We want the volume per atom of NaI (rock salt) at 33.6 Å³, within 0.3 Å³, and need the share of Na replaced by Li that gets us there. Method: SevenNet-0, program: SevenNet. The available settings are limited to 0, 25, 75 and 100 %, and the answer must be sought among these.

At 25 % the first run comes out at 33.0 Å³. That is too low, and one run doesn't show which way to go, so we tried 0 % next. It gives 34.5 Å³. Between 0 % and 25 %, which sit next to each other among the available settings, the result passes through 33.6 Å³, but neither run lands within the tolerance. We keep 25 % as the closest, at 33.0 Å³. Drawing a straight line between the two gives about 15 % for the target.